The strain along [100] under uniaxial stress is sought at which the volume per atom of Zn4Hg4Se3S5 (Cm) comes to 24.86 Å³, to within 0.01 Å³. Runs use MACE-MPA-0 with MACE 0.3.16. Calculations are available only at 0, +1, +2 and +3 %.

A first calculation at 0 % yields 24.77 Å³.

The value so far is too low. Since stretching a crystal usually gives it more volume, the next run uses +2 %, which gives 24.93 Å³.

By linear estimate from the last two runs, the target lies near +1.1 %. The run at +1 %, the closest setting available, gives 24.85 Å³.

The result lies within the tolerance, and the search stops here.

Below is a list of all runs, in the order in which they were made.

| strain (%) | volume per atom (Å³) |
|---|---|
| 0 | 24.77 |
| 2 | 24.93 |
| 1 | 24.85 |